To identify which of 14 crystals that contain iodine reaches an effective electron mass of 0.582 mₑ within 0.020 mₑ, the effective electron mass is calculated candidate by candidate with PBEsol as implemented in GPAW. Values of the minimum direct gap are available from earlier calculations for all candidates and are collected in the table below.

| candidate | minimum direct gap (eV) |
|---|---|
| Cu2ICl (P3m1) | 0.434 |
| KIF2 (R-3m) | 2.667 |
| K4HI3 (P4/mmm) | 3.395 |
| Na3Li3I2Cl4 (P2/m) | 2.963 |
| RbPbIBrCl (Pmmm) | 1.159 |
| Na3Ag3I2O2 (P-4m2) | 1.457 |
| CsGeI3 (R3m) | 0.384 |
| InTlI2 (P4/mmm) | 1.229 |
| CsSrI3 (Cm) | 3.901 |
| K3IO (Pm-3m) | 1.120 |
| K6ICl5 (Cmmm) | 4.512 |
| Cs2Pb2IBr5 (Cmmm) | 1.404 |
| RbTl2BiI6 (Fm-3m) | 2.468 |
| Rb2SeI3Cl3 (R3m) | 1.468 |

Earlier results indicate that, within crystals that contain iodine, the effective electron mass mostly rises with the minimum direct gap: those with a larger minimum direct gap have a larger effective electron mass. The search was directed on this basis. A value of 0.202 mₑ is found for the first candidate, Cs2Pb2IBr5. This result is too low, so a crystal with a larger minimum direct gap is taken next: RbTl2BiI6, with a minimum direct gap of 2.468 eV. It gives 0.590 mₑ. The target of 0.582 mₑ is reached within the tolerance, and the search was completed after two runs with this crystal.